The study seeks the pressure at which Mo3Sb2 (R-3m) has a lattice parameter c of 19.93 Å, within 0.02 Å. We run revTPSS in VASP 6.6.1 to find it. Runs are available at 0, 3, 6 and 9 GPa and at no other setting.

Our first run uses 0 GPa and returns 20.18 Å. It is known that pressure usually shortens the lattice parameters. As the present result is too high, the search continues with 3 GPa and finds 20.04 Å. Drawing a straight line through the last two results places the target near 5.4 GPa. We take 6 GPa, the nearest setting we can use, and obtain 19.92 Å. The result lies within the tolerance, which ends the search after three runs.